**Search for the biaxial strain in the (0001) plane that sets the mean nearest-neighbour distance of NbInC2 (P6_3mc)**

Using PET-MAD-S 1.6+D3(BJ) in UPET, runs at several settings of the biaxial strain in the (0001) plane are made until the mean nearest-neighbour distance of NbInC2 (P6_3mc) lies within 0.0009 Å of 2.0578 Å. The available settings are limited to -4.5, -3, -1.5 and 0 %.

At 0 %, the first run yields 2.0633 Å.
So far the value is too high. The next setting, −1.5 %, is chosen on the side indicated by the fact that stretching a crystal usually moves its atoms apart, and it gives 2.0573 Å.
This run is within the tolerance, and the search concludes after two runs.
Interpolation between the runs places exactly 2.0578 Å at about −1.38 %.